## Locating a crystal with a chosen band gap among crystals with the zinc-blende structure

Our target is a band gap of 1.2 eV, within 0.1 eV, among 9 crystals with the zinc-blende structure. Candidates are calculated one at a time with r2SCANh in VASP. Before the calculations reported here, each structure was relaxed with r2SCAN. For guidance we list the known mean atomic mass of each candidate:

| candidate | mean atomic mass (u) |
|---|---|
| AlP | 29 |
| ZnS | 49 |
| BeSe | 44 |
| CdS | 72 |
| MgSe | 52 |
| InP | 73 |
| CaSe | 60 |
| HgSe | 140 |
| InSb | 118 |

Earlier work on crystals with the zinc-blende structure shows that their mean atomic mass and band gap mostly move in opposite directions: a higher mean atomic mass tends to mean a smaller band gap. This informs our choice.

1. First in line is CaSe. Its band gap is 4.2 eV.
2. Being above the target, this calls for a candidate with a higher mean atomic mass. HgSe, at 140 u, gives 0.0 eV.
3. Drawing a straight line through the last two points, we expect the target at a mean atomic mass of roughly 117 u. InSb, at 118 u, is the nearest of those remaining and gives 0.4 eV.
4. From a linear estimate based on the last two results, the target corresponds to a mean atomic mass near 74 u. The closest remaining candidate is InP (73 u), which yields 1.5 eV.

In short, the search comes up empty. Judging by the results so far and the rule we followed, the wanted crystal should have a mean atomic mass between 73 u and 118 u, but the candidates not yet computed all lie outside this range. The closest value we obtained was 1.5 eV, for InP.